I wanted to find out which of 14 crystals that contain selenium had a band gap of 1.402 eV, within 0.060 eV. The candidates were calculated one at a time with revPBE in GPAW. For the geometry, structures that had previously been relaxed with PBEsol were used.

The following table lists the candidates with their mean atomic mass, which did not need to be calculated.

\begin{tabular}{lrr}
\hline
candidate & structure & mean atomic mass (u) \\
\hline
LiBi6Se8 & R-3 & 126.2 \\
Hg2SeS & P3m1 & 128.1 \\
FeSe2 & Pa-3 & 71.3 \\
Pb3SeS2 & P-3m1 & 127.4 \\
Hg3TeSeS & P3m1 & 140.1 \\
LiMo6Se8 & R-3 & 81.0 \\
Zn2Cd4Te5Se & Pmm2 & 108.1 \\
NaY3TeSeS3 & P-6 & 65.8 \\
MgPb3Se4 & Pm-3m & 120.2 \\
Ge3Sn3Te3SeS2 & Cm & 91.7 \\
Zn2Cd2SeS3 & Fmm2 & 66.3 \\
Li2Se & antifluorite & 31.0 \\
Zn4TeSe3 & P-43m & 78.3 \\
ZnCdSeS & P3m1 & 72.2 \\
\hline
\end{tabular}

The choice was guided by earlier results for crystals that contain selenium, in which a higher mean atomic mass was mostly found together with a smaller band gap.

First, NaY3TeSeS3 was calculated, giving a band gap of 1.619 eV. To bring the value down, a candidate with a higher mean atomic mass was needed. The choice was ZnCdSeS, at 72.2 u, and its result was 0.697 eV. Because the result was too low, the search turned to a lower mean atomic mass. Zn2Cd2SeS3, with a mean atomic mass of 66.3 u, gave 1.411 eV. This crystal was therefore the one sought, found after three runs.